I ask which of 9 crystals that contain barium has an electronic permittivity of 4.50, within 0.05, and calculate the electronic permittivity for one candidate at a time with r2SCAN in the unnamed plane-wave code.

I list the minimum direct gap of each candidate as found in earlier calculations.

```
candidate         structure  minimum direct gap (eV)
Ba3BPO3            P6_3/mmc                      2.0
Ba2LuSbO6             Fm-3m                      4.4
BaC2                   C2/m                      2.5
Ba2HfO4              I4/mmm                      4.0
Ba2LaNbO6              C2/m                      3.7
Ba3As2O8               R-3m                      5.4
BaTiO3     cubic perovskite                      2.3
BaZrO3               I4/mcm                      3.7
Ba4Ta2O9             P6_3/m                      4.6
```

In earlier results for crystals that contain barium, crystals with a larger minimum direct gap mostly had a lower electronic permittivity. I rely on this when picking the next candidate.

Beginning with Ba2LuSbO6, I get 4.03. The value falls short of the target. Next comes BaZrO3, with a smaller minimum direct gap of 3.7 eV, and it gives 4.48. This crystal fits 4.50, and it ends the search after two runs.